Crystals that contain indium: selecting by minimum direct gap

The task is to find, among 10 crystals that contain indium, one with a minimum direct gap of 0.9 eV, within 0.1 eV. Candidates are calculated one by one with LAK in VASP. Each candidate has a known formation energy from earlier work. The values are these:

```
candidate,structure,formation energy (eV/atom)
ScInO3,R3m,-2.8718
AlIn3B2N6,Cm,-0.3038
AlIn2As3,I-4m2,-0.4805
NbIn2SbO8,P2,-2.2362
LaYIn2O6,P3m1,-2.7792
Ga3In2As5,Imm2,-0.4555
GaIn3N4,R-3m,0.0361
ScAl2In3N6,P31m,-0.8545
In3BAs2P2,Pmm2,-0.1719
AlIn3N4,R-3m,-0.1864
```

For crystals that contain indium, a higher formation energy mostly goes with a smaller minimum direct gap. We use this to pick the next candidate. The first candidate is ScAl2In3N6. Its minimum direct gap comes out at 1.9 eV. The last result is too high. So a crystal with a higher formation energy is next: GaIn3N4, with 0.0361 eV/atom. It gives 0.9 eV. This is the crystal that was sought.